For NaInS2 (R-3m), the share of S replaced by Se is varied until the maximum zone-centre vibration frequency comes to 196.17 cm⁻¹ within 4.00 cm⁻¹. Runs use UPET with PET-OMAD-S. Calculations can be run at 0, 25, 75 and 100 % and at no other settings.

The search starts at 0 % with a result of 278.47 cm⁻¹. The first run used an end of the available range and gave a value above the target. Only settings on one side remain, so 75 % is run next. It gives 237.57 cm⁻¹. The last step went the right way but not far enough, so the next run is at 100 %, further on. It gives 198.92 cm⁻¹. This is within the tolerance, so the search ends.